Sought is the crystal among 9 films that contain manganese with a net spin moment per atom of 1.13 μB, within 0.05 μB. The net spin moment per atom is calculated one candidate at a time with PW91 in FLEUR MaX-R8.1. Structures relaxed beforehand with PBE were used.

From previous calculations, the density of states near the Fermi level is available for each candidate. These values are given below.

| candidate | crystal structure | film | DOS within 0.2 eV of the Fermi level (states/eV per atom) |
|---|---|---|---|
| MnInNi2(110) | Heusler | 8.6 Å | 0.66 |
| Mn2Fe3Ni5(110) | – | 9 Å, Mn at the surface | 0.81 |
| Mn3P2Te(001) | – | 9 Å, Te at the surface | 0.63 |
| MnP(001) | – | 9 Å, P at the surface | 0.62 |
| MnZnPd2(110) | Pmmm | 9.0 Å | 0.39 |
| Mn2Fe4Ni3(10-10) | – | 10 Å, Mn at the surface | 1.10 |
| LaMn2Se3(001) | – | 9 Å, Mn at the surface | 0.45 |
| MnNi(110) | P4/mmm | 8.3 Å | 0.59 |
| Mn3Fe3Pt2(111) | – | 9 Å, Mn at the surface | 1.13 |

Among films that contain manganese, a higher density of states near the Fermi level has mostly been found together with a larger net spin moment per atom in earlier calculations, and the search is guided accordingly.

For MnP(001), the first candidate, the net spin moment per atom comes out as 0.91 μB.

Too low. A higher density of states near the Fermi level is chosen next, that of MnInNi2(110) (0.66 states/eV per atom), which yields 1.12 μB.

This matches 1.13 μB within the tolerance, so the search is concluded with this crystal.